Which thickness of a hydrogen-capped film with (001) faces puts the minimum direct gap of Si (diamond) at 0.800 eV, allowing 0.050 eV either way? Runs with PBEsol in VASP provide the answer. The calculations could be run only at 5.4, 10.9, 16.3 and 21.8 Å.

At 10.9 Å, the first calculation yields 1.078 eV. The value is too high. One run cannot tell us the direction, so we try 16.3 Å next. The result is 0.798 eV. That is within the tolerance, so the search ends here.